### Tuning the mean nearest-neighbour distance of SrI2 (fluorite) by biaxial strain in the (001) plane

To determine the biaxial strain in the (001) plane that gives SrI2 (fluorite) a mean nearest-neighbour distance of 3.48 Å (within 0.01 Å), I performed calculations with PBE in CP2K. Calculations are available only at the following settings: -1.5, 0, +1.5 and +3 %.

The run at 0 %, with which I began, gives 3.51 Å.

It is known that stretching a crystal usually moves its atoms apart. With the current value too high, this points me towards −1.5 %, where the result is 3.48 Å. The result falls within the tolerance, and two runs were enough to reach it.